The question was which of 14 crystals of space group P-3m1 that contain oxygen would reach a mean nearest-neighbour distance of 2.094 Å, to within 0.020 Å. To answer it, the mean nearest-neighbour distance was calculated for one candidate after another with PBE, using GPAW.

For all candidates, the mean atomic mass was already available, as shown in the table.

```
candidate   mean atomic mass (u)
Ba3CdSb2O9                  60.8
Zr2NbO6                     41.3
HfSiO4                      45.1
Ba2SrHf3O9                  69.4
ZrSiO4                      30.6
Lu2GaInO6                   63.0
Ba3SrTa2O9                  67.0
HfTi2O6                     41.1
Ba2MnSnO6                   54.4
TiSiO4                      23.3
As2O3                       39.6
In2O3                       55.5
Sr2MnSnO6                   44.5
Ta2NbO6                     61.2
```

Since earlier results for crystals of space group P-3m1 that contain oxygen mostly paired a higher mean atomic mass with a larger mean nearest-neighbour distance, this was used to decide which candidate to try.

The search began with Ba2SrHf3O9. Its mean nearest-neighbour distance came out as 2.268 Å. The value was too high. The next candidate therefore had a lower mean atomic mass: In2O3, with 55.5 u, which gave 2.174 Å. A linear estimate from the last two results placed the target at a mean atomic mass of about 43.7 u. The nearest candidate left was Sr2MnSnO6 (44.5 u), which gave 2.085 Å. The result was within the tolerance, so this crystal was the one looked for.